**Selection among crystals that contain strontium by longitudinal speed of sound**

This entry searches 11 crystals that contain strontium for a longitudinal speed of sound of 4.3 km/s. A deviation of 0.1 km/s is accepted. Each candidate is calculated in turn with PET-MAD-S 1.6+D3(BJ) in UPET.

The mean nearest-neighbour distance of every candidate is known from earlier calculations. It is listed below.

| candidate | structure | mean nearest-neighbour distance (Å) |
|---|---|---|
| SrV2O6 | Fm-3m | 1.95 |
| SrTe | rock salt | 3.32 |
| SrSiAs2 | I-42d | 2.53 |
| SrCa2SbN | P4/mmm | 2.65 |
| SrSe | rock salt | 3.12 |
| SrO | rock salt | 2.57 |
| BaSrBi | Imm2 | 3.49 |
| SrLi2HfGe2 | P-62m | 2.74 |
| BaSrCa2N2Cl2 | R3m | 2.64 |
| Ba5Sr3Zn4S12 | Pm | 2.59 |
| Ba3SrF8 | Pm-3m | 2.57 |

For crystals that contain strontium, the mean nearest-neighbour distance and the longitudinal speed of sound tend to move in opposite directions. A larger mean nearest-neighbour distance usually means a lower longitudinal speed of sound. The search uses this pattern.

The search starts with SrLi2HfGe2. The result is 4.5 km/s.

The value is too high. The search moves to a larger mean nearest-neighbour distance. For SrTe, with 3.32 Å, the result is 3.7 km/s.

This is below the target. The next candidate should have a smaller mean nearest-neighbour distance. The choice is SrSe (3.12 Å), which gives 4.4 km/s.

This result meets the target of 4.3 km/s. The search ends with this crystal.